We are looking for a Debye temperature of 212.40 K, within 8.00 K, among 10 crystals that contain zinc. The Debye temperature is calculated for one crystal at a time, with PBE in VASP.

The table below gives the mean atomic mass of each candidate, which is known beforehand.

| candidate | mean atomic mass (u) |
|---|---|
| MgZn5O6 (Cm) | 37.27 |
| TiZn (R-3m) | 56.62 |
| Zn2RhRu (Heusler) | 83.69 |
| NbZn3 (Cu3Au type) | 72.26 |
| ZnSe (wurtzite) | 72.18 |
| Zn3HgSe4 (P3m1) | 89.08 |
| Zn3Au (Cu3Au type) | 98.28 |
| BaZnNF (P4/nmm) | 58.93 |
| Zn2SeS (P-4m2) | 60.45 |
| ZnCd3SeS3 (P3m1) | 72.22 |

For crystals that contain zinc, earlier results show the mean atomic mass and the Debye temperature mostly moving in opposite directions, so a higher mean atomic mass suggests a lower Debye temperature. That guides our choice.

1. Starting with ZnSe, we get 265.47 K.
2. Too high a result points to a higher mean atomic mass, and Zn2RhRu, at 83.69 u, is calculated next, yielding 343.28 K.
3. This time the rule of thumb failed: Zn2RhRu took us further from the target. The mean atomic mass alone does not decide the outcome. Since the result exceeds the target, the next candidate has a higher mean atomic mass. This is Zn3Au (98.28 u), which gives 148.02 K.
4. A straight line through the last two results puts the target at a mean atomic mass of about 93.47 u. Of the remaining candidates, Zn3HgSe4 comes nearest (89.08 u), and it gives 216.96 K.

So this crystal is the one we were looking for.